Selection of a crystal with a target ionisation energy from sheets that contain iodine

Calculations with HSE06@PBE in GPAW 26.7.0 were performed for one candidate at a time, in order to identify among 10 sheets that contain iodine one whose ionisation energy is 6.551 eV, within 0.020 eV. The structures used had been relaxed beforehand with PBE+D3(BJ). For each candidate, the band gap is known from previous calculations and is shown in the table below.

| candidate | form | band gap (eV) |
|---|---|---|
| YIO | single layer | 4.68 |
| BiIO | 3 layers | 2.31 |
| CdI2 | parallel, I over I | 3.20 |
| LaYI2O2 | single layer | 4.78 |
| BiSbS2I2 | single layer | 2.44 |
| SI2O6 | single layer | 3.35 |
| SnPbI4 | 2 layers | 2.76 |
| MgHgI4 | 2 layers | 2.71 |
| LaIO | 2 layers | 5.18 |
| PbI2 | 2 layers | 3.09 |

Among sheets that contain iodine, a larger band gap has been found in earlier results to go mostly with a higher ionisation energy, and the choice of candidates was guided accordingly.

1. The calculation for SnPbI4, taken first, gave 6.306 eV.
2. Too low a result led to the choice of a crystal with a larger band gap, namely CdI2 (3.20 eV), which yielded 6.825 eV.
3. A straight line through the last two results places the target at a band gap of about 2.97 eV. Of the remaining candidates, PbI2 comes nearest (3.09 eV), and it gave 6.675 eV.

A band gap between 2.76 eV and 3.09 eV was indicated for the wanted crystal by the results obtained so far and by the rule that guided the search. No remaining candidate has a band gap within that range, and the search was concluded with no crystal found after three runs. The closest value among the crystals examined was 6.675 eV, for PbI2.